The question here is at which pressure the Fermi velocity of NiSi2 (fluorite) reaches 6.541 ×10⁵ m/s, within 0.020 ×10⁵ m/s. We answer it with PBEsol calculations in VASP. The available settings are limited to 0, 3, 6 and 9 GPa.

Our first try is at 9 GPa, which gives 6.326 ×10⁵ m/s. The first run already used a setting at one end of the range, and its result came out too low. That leaves only the settings on one side, so the next run uses 6 GPa, which gives 6.419 ×10⁵ m/s.

The last two runs, joined by a straight line, put the target at roughly 2.1 GPa. At 3 GPa, the closest setting to that, the result is 6.530 ×10⁵ m/s. The result falls within the tolerance, so the search is finished after three runs.